Which of 11 crystals of the WC type has a Fermi velocity of 3.14 ×10⁵ m/s, within 0.20 ×10⁵ m/s? The Fermi velocity is calculated with AM05 in VASP 6.6.1, one candidate at a time.

Earlier calculations supply the following values of mean nearest-neighbour distance:

| candidate | mean nearest-neighbour distance (Å) |
|---|---|
| CoPd | 2.590 |
| MoP | 2.433 |
| CrN | 1.997 |
| TiAl | 2.835 |
| MoC | 2.177 |
| MoN | 2.163 |
| AlCu | 2.573 |
| PtRu | 2.691 |
| SiC | 2.075 |
| NiPd | 2.587 |
| GaN | 2.154 |

For crystals of the WC type, earlier results link a larger mean nearest-neighbour distance to lower values of Fermi velocity in most cases, which guides the choice of candidate.

The search starts with MoN: 6.48 ×10⁵ m/s.

The value is too high, so AlCu is tried next for its larger mean nearest-neighbour distance of 2.573 Å. It gives 8.26 ×10⁵ m/s.

AlCu does not follow the rule of thumb: its result is further from the target. Other factors besides the mean nearest-neighbour distance play a part, and the search continues. PtRu follows, as its mean nearest-neighbour distance of 2.691 Å is larger and the last result was too high. The result is 3.67 ×10⁵ m/s.

This is more than the target, which points toward a larger mean nearest-neighbour distance. TiAl, with 2.835 Å, gives 3.02 ×10⁵ m/s.

That meets the target of 3.14 ×10⁵ m/s, and the search stops after four runs.